## Setting shear strain ε_xy to reach a chosen energy above the undeformed crystal in Mo (bcc)

For Mo (bcc), the question is which shear strain ε_xy yields an energy above the undeformed crystal of 4.0 meV/atom, within 0.4 meV/atom. The answer is sought through r2SCAN calculations performed with the unnamed code. Only the settings +0.29, +0.57, +0.86, +1.14, +1.43, +1.71 and +2 % are accessible to the calculations.

The first run, at +2 %, gives 8.2 meV/atom.

At this stage the result is too high. It is known that the energy rises as the crystal is deformed further. The search therefore moves to +1.43 %, where the value is 4.2 meV/atom. This meets the target within the tolerance. The search concludes after two runs.